# Screening crystals that contain aluminium by density

This part of the data set looks for a crystal among 11 crystals that contain aluminium whose density is 3.034 g/cm³, to within 0.100 g/cm³. Candidates are calculated one after the other with PW91 in GPAW. For every candidate, the mean atomic mass is known in advance and is listed in the following table.

| candidate | mean atomic mass (u) |
|---|---|
| GaAlAs2 (P-4m2) | 61.64 |
| AlPt (CsCl type) | 111.03 |
| AlNi (CsCl type) | 42.84 |
| AlGa3P4 (Amm2) | 45.01 |
| AlGaAsP (I2_12_12_1) | 50.65 |
| AlGa2As3 (P3m1) | 65.20 |
| Al2AsP (P-4m2) | 39.96 |
| GaAlP2 (P-4m2) | 39.66 |
| GaAlN2 (P-4m2) | 31.18 |
| AlGa3P4 (Pmm2) | 45.01 |
| AlGaSe3 (Cm) | 66.72 |

Among crystals that contain aluminium, earlier results indicate that a higher mean atomic mass mostly goes with a higher density, so the search was steered by the mean atomic mass of each candidate.

A first calculation, for AlGa3P4 (Pmm2), returns 3.534 g/cm³. To bring the value down, the search turns to Al2AsP, which has a lower mean atomic mass of 39.96 u. Its result is 2.998 g/cm³. This crystal is the one that was looked for, and the search stopped here.